Search among crystals that contain tellurium for a specified effective hole mass

Using Quantum ESPRESSO 7.5 with PBE, the effective hole mass is calculated for candidates from 12 crystals that contain tellurium, one at a time, until one reaches 0.313 mₑ within 0.009 mₑ. The minimum direct gap of each candidate is known from earlier calculations and is listed below.

```
candidate   structure  minimum direct gap (eV)
Bi2Te3           Pnma                     0.69
Cd5TeSe4        I-4m2                     0.36
Zn5Te2Se2S        R3m                     0.39
KLiCu2Te2       P-3m1                     0.75
Y2Te2Se         P-6m2                     1.40
Zn6TeSe4S        P3m1                     0.32
Sc2PbTe4         Pnma                     0.72
ZnCd2TeSe2       P3m1                     0.47
SrTe        rock salt                     2.51
Cd5Te3Se2       I-4m2                     0.40
MgZn2CdTe4       P3m1                     0.99
Zn5Te3Se2         R3m                     0.50
```

Earlier results for crystals that contain tellurium show that those with a larger minimum direct gap mostly have a larger effective hole mass, and this guides the choice of candidates. First to be calculated is Cd5TeSe4, with an effective hole mass of 0.129 mₑ. The value falls short of the target, so the next candidate should have a larger minimum direct gap. Y2Te2Se, at 1.40 eV, gives 0.222 mₑ. Linear estimate from the last two results: minimum direct gap about 2.42 eV. Closest remaining candidate: SrTe, at 2.51 eV. Result: 0.353 mₑ. No crystal meeting the requirement was identified. The results gathered so far, together with the selection rule, indicate a minimum direct gap in the range 1.40 eV to 2.51 eV. There is no untried candidate in that range. Of the crystals examined, SrTe came nearest, at 0.353 mₑ.